**Screening of crystals of space group P3m1 that contain sulfur for a chosen value of the elastic constant C33**

Using MACE at the MACE-MPA-0 level, I search 10 crystals of space group P3m1 that contain sulfur for an elastic constant C33 of 96.7 GPa, with a tolerance of 4.0 GPa, calculating one candidate at a time. The volume per atom of each candidate is known from earlier calculations and is listed in the table below.

| candidate | volume per atom (Å³) |
|---|---|
| Pb4Te2SeS | 40.246 |
| In2CS | 20.993 |
| MgCd3Se2S2 | 27.503 |
| Mg4TeSe2S | 27.869 |
| LiYSO | 18.121 |
| ZnPbSeS | 28.372 |
| Zn7HgS8 | 21.047 |
| CaZnCdS3 | 25.933 |
| ZnCu3S4 | 18.579 |
| HgPbS2 | 31.657 |

Among crystals of space group P3m1 that contain sulfur, a larger volume per atom has mostly gone with a lower elastic constant C33 in earlier results, and I rely on this to choose among the candidates.

I begin with Zn7HgS8 and find an elastic constant C33 of 127.7 GPa. Too high. A crystal with a larger volume per atom comes next, namely MgCd3Se2S2 at 27.503 Å³, which gives 77.7 GPa. From a linear estimate based on the last two results, I expect the target near a volume per atom of 25.050 Å³. The nearest remaining candidate is CaZnCdS3, at 25.933 Å³, which yields 85.1 GPa. I conclude the search after three runs without finding the wanted crystal. The search rule, together with the computed values, places the required volume per atom between 21.047 Å³ and 25.933 Å³, and none of the candidates not yet tried lies there. Of all results, the value for CaZnCdS3, 85.1 GPa, came closest.